Our goal is to find, among 9 crystals of space group Cm that contain nitrogen, a crystal with a band gap of 0.9 eV, to within 0.1 eV. The band gap is calculated with PBE in GPAW, one candidate at a time. From earlier calculations, we already know the mean nearest-neighbour distance of each candidate:

| candidate | mean nearest-neighbour distance (Å) |
|---|---|
| YAl2In3N6 | 2.0080 |
| HfSiN2O | 1.7887 |
| YAl3N4 | 1.9464 |
| Ta5VN3 | 2.1115 |
| Al2In4Sb3N3 | 2.2327 |
| ZrTi5N4O6 | 1.9765 |
| TaNbN2 | 2.2273 |
| HfSi3Ge2N8 | 1.8860 |
| TaNbCN | 2.2414 |

Among crystals of space group Cm that contain nitrogen, earlier results show that a larger mean nearest-neighbour distance mostly comes with a smaller band gap. This guides which candidate we try next.

Starting with TaNbN2, the band gap is 0.0 eV.

As the result falls short of the target, YAl2In3N6, with a smaller mean nearest-neighbour distance of 2.0080 Å, is calculated next and gives 0.9 eV.

So this crystal is the one we wanted, and we are done.